Finding the biaxial strain in the (001) plane at which AlGaIn4Se3S3 (Cm) reaches a target strain normal to the plane

Target: a strain normal to the plane of 2.09 % for AlGaIn4Se3S3 (Cm), within 0.40 %. Setting to vary: biaxial strain in the (001) plane. Each value is calculated with PBE+D3(BJ) in VASP. Only -2, -1, +1 and +2 % can be used as settings.

We start at +1 %. The result is -2.22 %. We try -2 % next, because the value is too low and a crystal that is stretched in a plane usually gets thinner across it. The run gives 4.52 %. The last two runs define a straight line. It meets the target at roughly -0.9 %. At -1 %, the nearest setting, we get 2.21 %. The result lies within the tolerance, so the search is over.